This search goes through 14 crystals that contain silicon to find one with a minimum direct gap of 2.66 eV, within 0.20 eV. Candidates are calculated one by one with r2SCAN+D3(BJ), using GPAW. The structures used here are not relaxed with the same method. They were relaxed earlier with PBE. The mean atomic mass is known for all candidates and is given below.

```
candidate        mean atomic mass (u)
Si3P4 (P6_3)                     29.7
Si5GeC6 (P3m1)                   23.8
Si3N4 (I-43d)                    20.0
Si2GeO6 (C2)                     25.0
K2SiF6 (Fm-3m)                   24.5
SiO2 (P3_121)                    20.0
ZnSiN2 (Pna2_1)                  30.4
SiC (wurtzite)                   20.0
Si3N4 (P6_3/m)                   20.0
SiO2 (P3_221)                    20.0
Si3GeO8 (C2/m)                   23.7
SiO2 (R32)                       20.0
SiTeO4 (Cmmm)                    36.6
SiGeO4 (C2)                      27.5
```

The choice is guided by earlier results for crystals that contain silicon. In these, the crystals with a higher mean atomic mass mostly have a smaller minimum direct gap. We start with Si2GeO6, which gives 5.48 eV. The value exceeds the target, so a crystal with a higher mean atomic mass comes next. For ZnSiN2, with 30.4 u, the result is 4.02 eV. Linear estimate from the last two results: mean atomic mass about 35.4 u. The nearest remaining candidate, SiTeO4 at 36.6 u, gives 1.16 eV. No crystal was found. To see why the search stops, compare two facts. First, the results so far and the search rule require a mean atomic mass between 30.4 u and 36.6 u. Second, none of the candidates not yet tried lies in that range. The result nearest to the range was 4.02 eV, for ZnSiN2.